Here we search for the strain along [1-100] under uniaxial stress at which the mean nearest-neighbour distance of ZnAlSbTe (R3m) equals 2.6192 Å to within 0.0006 Å, using PBEsol in VASP. The workflow supports runs at -2, -1, 0, +1 and +2 % and at no other settings.

To begin with, we calculate at 0 % and get 2.6294 Å.

The value so far is too high. Since stretching a crystal usually moves its atoms apart, the next setting to try is -2 %, which gave 2.6194 Å. This is close enough to the target of 2.6192 Å, and the search ends after two runs.